**Crystals of space group I4/mmm screened by mean nearest-neighbour distance**

Which of 11 crystals of space group I4/mmm has a mean nearest-neighbour distance of 2.169 Å, within 0.040 Å? We calculate the mean nearest-neighbour distance with SevenNet-0 in SevenNet 0.13.0, one candidate at a time. Each candidate is listed with its mean atomic mass, which is known beforehand.

| candidate | mean atomic mass (u) |
|---|---|
| BaMnSbP | 86.3 |
| BaMnSb2 | 108.9 |
| Fe4CoNi3 | 57.3 |
| Hf2Nb3N5 | 70.6 |
| Sr4As2O | 73.8 |
| InAg3 | 109.6 |
| Sr4TaNbAl2O12 | 43.5 |
| NdPd2Si2 | 82.7 |
| NaAgO | 49.0 |
| VBe12 | 12.2 |
| NaYBi | 107.0 |

We can use a trend from earlier results for crystals of space group I4/mmm: those with a higher mean atomic mass mostly show a larger mean nearest-neighbour distance.

First, Sr4TaNbAl2O12 is calculated, with a result of 2.101 Å. Because the last result is too low, the next choice is NaAgO, a crystal with a higher mean atomic mass (49.0 u). It gives 2.184 Å. This crystal meets the target within the tolerance, and no further candidates need to be checked.